Calculations with PBE in Quantum ESPRESSO 7.5 were run to find the pressure that brings the mean nearest-neighbour distance of NaLiICl (R3m) to 2.83 Å, within 0.01 Å. At present, runs can be set up at 0, 0.5, 1 and 2 GPa only.

A first run at 0 GPa results in 2.85 Å. It is known that pressure usually brings the atoms closer together. As the current value is too high, the next setting is 1 GPa, and it gives 2.81 Å. From a linear estimate through the last two runs, the target lies at about 0.50 GPa. The closest setting, 0.5 GPa, gives 2.83 Å. This meets the target: at 0.5 GPa, the value is 2.83 Å, after three runs in total.